The band gap of AlN (wurtzite) is to be brought to 5.65 eV, within 0.04 eV. The required pressure is found by runs with rSCAN, done in GPAW. For the structures, an earlier relaxation with PBEsol was used. No settings other than 0, 5, 10 and 20 GPa can be used for the runs.

The search is started at 0 GPa. The result is 4.89 eV. Too low a value was returned by the first run. That run had been made at an extreme setting. For this reason the remaining candidates all lie on one side, and 10 GPa is taken next. The result is 5.30 eV. A straight line through the last two runs reaches the target at about 18.5 GPa. The nearest available setting is 20 GPa. It gives 5.64 eV. The result is close enough to 5.65 eV, and the search is complete.